This section identifies a crystal among 10 crystals of space group C222 that contain oxygen whose lattice parameter a equals 5.5024 Å within 0.0400 Å. Each candidate is calculated in turn with SevenNet-l3i5 in SevenNet.

All candidates come with a known mean atomic mass, given in the following table.

```
candidate  mean atomic mass (u)
HfSi2GeO8                 36.27
Zr2TiO6                   36.26
ZrHfTi2O8                 41.12
ZrHf2TiO8                 52.01
ZrSi2O6                   27.04
Si2SnO6                   30.10
Ge2CO6                    28.14
ZrTiGe2O8                 34.36
TiSn2O6                   42.36
ZrHfNb2O8                 48.63
```

We select candidates using earlier results for crystals of space group C222 that contain oxygen, in which a higher mean atomic mass mostly accompanies a larger lattice parameter a. The search begins with Zr2TiO6, which yields 6.1982 Å. This is too high, so we turn to a crystal with a lower mean atomic mass: ZrSi2O6, with a mean atomic mass of 27.04 u, gives 5.2046 Å. A straight line through the last two results puts the target at a mean atomic mass of about 29.80 u. Of the remaining candidates, Si2SnO6 comes closest (30.10 u) and gives 5.2299 Å. The result lies below the target, which points to ZrTiGe2O8 with its higher mean atomic mass of 34.36 u. It yields 5.3946 Å. The results to date and the search rule narrow the mean atomic mass of the wanted crystal to the range from 34.36 u to 36.26 u. No candidate that we have not yet tried falls within it, so the search stops after four runs. The closest value comes from ZrTiGe2O8, at 5.3946 Å.